Question: at which biaxial strain in the (001) plane does the volume per atom of CdTe (zinc blende) reach 35.214 Å³, within 0.040 Å³? Calculations with PBE+D3(BJ) in CP2K 2026.2 answer it. Settings are limited to -2.4, -1.2, 0, +1.2 and +2.4 %.

At 0 %, the first run gives 34.869 Å³. The value so far is too low. Since stretching a crystal usually gives it more volume, the next run uses +1.2 %, which gives 35.106 Å³. Moving further in the same direction, to +2.4 %, gives 35.305 Å³. The results for +1.2 % and +2.4 % lie on either side of the target 35.214 Å³, but neither is within tolerance. The closest is +2.4 % at 35.305 Å³. A straight line between the two results reaches the target at about +1.9 %.